The band gap of HfNiSi (half-Heusler) is to be brought to 0.678 eV, within 0.004 eV, by adjusting the strain along [001] under uniaxial stress. Each run is a PBEsol calculation in VASP. The settings open to calculation are restricted to 0, +0.75, +1.5 and +2.25 %.

The initial run is made at +2.25 % and gives 0.627 eV. The search began at the end of the range. That first value was too low. So the remaining settings all lie on one side. Next comes +0.75 %, which gives 0.681 eV. The result meets the target within the tolerance, and the search stops here, after two runs. By interpolation between runs, the setting for exactly 0.678 eV is roughly +0.833 %.